Question: at which strain along [100] under uniaxial stress does the density of TiTaMo6 (P4/mmm) reach 10.27 g/cm³, within 0.01 g/cm³? Answered with EAM calculations in LAMMPS. Calculations can be done at 0, +1, +2 and +3 % only.

First run at 0 %: 10.41 g/cm³.
Current value: too high. It is known that stretching a crystal usually lowers its density. This points to +2 % as the next setting, and it gives 10.33 g/cm³.
From a linear estimate, the target lies at about +3.5 %. Running the nearest setting, +3 %: 10.28 g/cm³.
That is near enough to 10.27 g/cm³, so the search ends after three runs.